Candidates are drawn from 11 films with (11-20) faces, and for each in turn the surface energy is calculated with PBEsol in VASP 6.6.1. The aim is a value of 1.27 J/m², within 0.06 J/m².

For each candidate, the mean nearest-neighbour distance has already been calculated. The values are as follows.

```
candidate       crystal structure    film  mean nearest-neighbour distance (Å)
InNiAg(11-20)                P3m1   8.9 Å                                2.631
MgBC(11-20)                 P-6m2   4.3 Å                                1.832
AlCu(11-20)               WC type   9.7 Å                                2.481
CdPbTe2(11-20)               R-3m   8.8 Å                                2.860
MnFeTe2(11-20)              P-3m1   4.1 Å                                2.590
CdHgSeS(11-20)                R3m   4.2 Å                                2.489
In2PN(11-20)                 P3m1   5.7 Å                                2.211
ZnTe(11-20)              wurtzite   8.5 Å                                2.580
AlN(11-20)               P6_3/mmc  16.5 Å                                1.896
Mg3Bi2(11-20)               P-3m1   4.7 Å                                2.891
ZrSiC2(11-20)              P6_3mc   5.0 Å                                1.918
```

The choice is guided by earlier results for films with (11-20) faces, in which a larger mean nearest-neighbour distance is mostly accompanied by a lower surface energy.

CdPbTe2(11-20) is taken first. Its surface energy is 0.29 J/m². The value lies below the target, so AlCu(11-20), whose mean nearest-neighbour distance of 2.481 Å is smaller, is calculated next, giving 1.30 J/m². As the value meets the target of 1.27 J/m² within the tolerance, the search ends with this crystal.